Tuning the minimum direct gap of ScAlGaInO6 (R3) through the strain along [0001] under uniaxial stress

The aim of this part of the work was to locate the strain along [0001] under uniaxial stress for which the minimum direct gap of ScAlGaInO6 (R3) equals 2.946 eV within a tolerance of 0.010 eV. The calculations were carried out with PBE in ABINIT. Since runs are possible only at -3, -1.5, 0, +1.5 and +3 %, the answer is restricted to these values.

Starting at 0 %, we obtain 2.900 eV. With the value below the target and only one run available, we probed the dependence with a calculation at +3 %, which gives 2.757 eV. Drawing a straight line through the last two points suggests that the target is reached at roughly -1.0 %. At the nearest available setting, -1.5 %, the calculation yields 2.950 eV. At -1.5 %, the value of 2.950 eV meets the target of 2.946 eV, after three runs in total.